A screen of crystals of space group P1 for a target volume per atom

Candidates are calculated one after another until one has a volume per atom of 16.3 Å³, within 0.9 Å³. The pool holds 12 crystals of space group P1. The method is PBE in VASP 6.6.1. The mean atomic mass of each candidate is already known. The table lists it.

```
candidate     mean atomic mass (u)
Ni16Si16H                     42.1
Mg5SnN2                       33.5
As2Se                         76.3
CoH3                          15.5
AlGa3N2                       44.0
NaCl                          29.2
HfSi3                         65.7
CaZnAl5Si9                    30.8
GaAlAs2                       61.6
Be2SbP3                       38.8
Mg7ZnCd2Te10                  86.8
Rb                            85.5
```

Earlier results for crystals of space group P1 show a trend. Those with a higher mean atomic mass mostly have a larger volume per atom. This guides the choice of candidate.

1. The search starts with As2Se. The result is 23.8 Å³.
2. This is above the target. The next candidate should have a lower mean atomic mass. The choice is HfSi3 (65.7 u), which gives 16.9 Å³.

This crystal meets the target of 16.3 Å³. The search ends here.